The task is to determine the biaxial strain in the (0001) plane that brings the band gap of LaLuAl2O6 (R32) to 4.77 eV ± 0.01 eV, by calculations with PBE+D3(BJ) in Quantum ESPRESSO 7.5. The structures used here are those obtained by relaxation with PBE. The accessible settings are limited to 0, +1, +2 and +3 %.

Run one is made at 0 % and gives 4.92 eV. A value too high at the extreme setting leaves settings on one side only. Of these, +1 % comes next. Its result is 4.85 eV.

By a linear estimate from the two most recent runs, the target lies at about +2.1 %. At +2 %, the nearest available setting, the result is 4.77 eV. This is within the tolerance, and the search ends.